Matching a wanted band gap among crystals of space group R-3m

We have 12 crystals of space group R-3m and want one with a band gap of 0.485 eV, give or take 0.100 eV. Each candidate gets its own HSEsol calculation in the unnamed code. Before these calculations, PBEsol relaxes the crystal structures.

The mean atomic mass of every candidate is already known, as the table below lists.

| candidate | mean atomic mass (u) |
|---|---|
| KCd4P3 | 73 |
| Sc3AlN4 | 27 |
| ZnPbS2 | 84 |
| ZnPbTe2 | 132 |
| Si4Ge | 37 |
| InAgO2 | 64 |
| Y3AlN4 | 44 |
| ZrHfSe4 | 98 |
| LiCoO2 | 24 |
| ScInN2 | 47 |
| MnSe | 67 |
| K4CdP2 | 47 |

Among crystals of space group R-3m, a higher mean atomic mass mostly goes with a smaller band gap, according to earlier results. The search uses this to pick its next candidate.

The search starts with MnSe. Its band gap is 2.142 eV. To bring the value down, we try ZrHfSe4, with a mean atomic mass of 98 u, which is higher. It returns 0.000 eV. Drawing a straight line through the latest two points, we expect the target at a mean atomic mass of about 91 u. ZnPbS2, with 84 u, is the nearest choice and returns 0.501 eV. With that, the search finds its crystal and ends.